Which of 12 crystals of two elements has a maximum zone-centre phonon frequency without LO shift of 556.08 cm⁻¹, to within 20.00 cm⁻¹, is determined by calculating one candidate after another with rev-vdW-DF2 in VASP 6.6.1.

Earlier calculations provide the mean nearest-neighbour distance of every candidate, as summarised in the table below.

\begin{tabular}{lrr}
\hline
candidate & structure & mean nearest-neighbour distance (Å) \\
\hline
BaSn2 & CdI2 type & 3.14 \\
InCl & Cmcm & 2.87 \\
WO2 & P6\_3/mmc & 2.05 \\
SnS & Cmcm & 2.60 \\
HfSe2 & P6\_3/mmc & 2.69 \\
ZnTe & R-3m & 2.67 \\
ZrB2 & P6/mmm & 2.07 \\
HfH2 & I4/mmm & 2.04 \\
TaC & rock salt & 2.23 \\
FeI2 & CdI2 type & 2.80 \\
InP & zinc blende & 2.57 \\
Li2S & antifluorite & 2.47 \\
\hline
\end{tabular}

The choice of the next candidate was guided by earlier results for crystals of two elements, according to which the maximum zone-centre phonon frequency without LO shift mostly falls as the mean nearest-neighbour distance rises.

For SnS, the first candidate, the maximum zone-centre phonon frequency without LO shift is calculated to be 233.40 cm⁻¹.

With the result below the target, TaC is selected next for its smaller mean nearest-neighbour distance of 2.23 Å. This yields 550.07 cm⁻¹.

As this value lies within the tolerance of the target, the search among the crystals was concluded with this candidate.